Matching a wanted bulk modulus within crystals that contain sulfur

We search 10 crystals that contain sulfur for a bulk modulus of 66.1 GPa, allowing 4.0 GPa. The bulk modulus of each candidate is computed separately with MACE-MPA-0 in MACE. The table lists the mean nearest-neighbour distance for each candidate, taken from earlier calculations.

| candidate | mean nearest-neighbour distance (Å) |
|---|---|
| MgCd2Se2S (P2_1) | 2.5506 |
| MgSnTeS (P4/mmm) | 2.9135 |
| HfSO (P2_13) | 2.2443 |
| Zn3HgTeS3 (Cm) | 2.4424 |
| Hg6TeSe4S (P3m1) | 2.7033 |
| TiSnS4 (Imma) | 2.4793 |
| TaSO (Cmmm) | 2.1942 |
| ZrWS4 (I-4) | 2.2879 |
| CoBiSO2 (P4mm) | 2.1252 |
| Zn4TeS3 (P3m1) | 2.3842 |

In earlier results for crystals that contain sulfur, the mean nearest-neighbour distance and the bulk modulus mostly moved in opposite directions, with a larger mean nearest-neighbour distance matching a lower bulk modulus. This informs which candidate comes next.

The first result, for ZrWS4, is 20.7 GPa.

The result falls short of the target. We move to a smaller mean nearest-neighbour distance and take CoBiSO2 (2.1252 Å), which yields 64.6 GPa.

That meets the target of 66.1 GPa within the tolerance. The search ends here, after two runs.